The question here is at which pressure the density of SiGe (P3m1) comes to 4.06 g/cm³, to within 0.01 g/cm³. Calculations with Tersoff in LAMMPS 22 Jul 2025 are used to find it. Only the following settings can be computed: 0, 1, 2 and 3 GPa.

The first run, at 2 GPa, gives 4.02 g/cm³.

The result is too low. Physics helps with the next choice here: pressure raises the density. Following this, we move to 3 GPa, which gives 4.06 g/cm³. This is within the tolerance, so the search ends here.